**Finding a crystal among crystals of space group Cm that has the wanted minimum direct gap**

To find a minimum direct gap of 0.18 eV within 0.04 eV among 13 crystals of space group Cm, we calculated the candidates one at a time with LDA in GPAW. The crystal structures were relaxed with r2SCAN+D3(BJ) before these calculations.

The mean atomic mass is already known for every candidate and is listed below.

```
candidate     mean atomic mass (u)
In8Te2Se3S3                  94.18
Ga6Se5S                      70.44
AlIn7Se8                     91.41
BiSbTe2Se                   132.98
Sn2Se3S                      84.40
WMo3Se2S6                    68.50
W4Te3Se5                    126.08
In6Se5S                      92.99
Sn4Se7S                      88.31
Al6Se5S                      49.07
In4TeSeS2                    91.25
Bi3SbTeSe3S2                117.73
AlB4As2N3                    26.21
```

Earlier results for crystals of space group Cm show that those with a higher mean atomic mass mostly have a smaller minimum direct gap. This helps decide which candidate to try next.

1. We start with Al6Se5S, which gives 1.25 eV.
2. The result is above the target, so the next candidate should have a higher mean atomic mass. Bi3SbTeSe3S2, with 117.73 u, comes out at 0.34 eV.
3. Drawing a straight line through the last two points, the target should sit near a mean atomic mass of 129.80 u. BiSbTe2Se is nearest among those left, with 132.98 u, and comes out at 0.17 eV.

That fits, so the search stops with this crystal.